Finding the biaxial strain in the (0001) plane that gives Al5InN6 (P3m1) a chosen minimum direct gap

We want the biaxial strain in the (0001) plane at which Al5InN6 (P3m1) has a minimum direct gap of 2.241 eV, within 0.020 eV. To find it, runs are made with GLLB-SC in GPAW 26.7.0. All structures had first been relaxed with r2SCAN, and the calculations were then done on them. Calculations can be run only at the following settings: -3, -2, -1 and 0 %.

A first calculation at 0 % yields 2.693 eV.
With the first setting already at the limit of the range and its result too high, every remaining candidate lies on one side. Next in line is -2 %, with a result of 2.421 eV.
A linear estimate from the last two runs puts the target at roughly -3.3 %. We therefore run at -3 %, the closest available setting, and obtain 2.254 eV.
The result falls within the tolerance, so no further runs are needed. In all, three runs were made.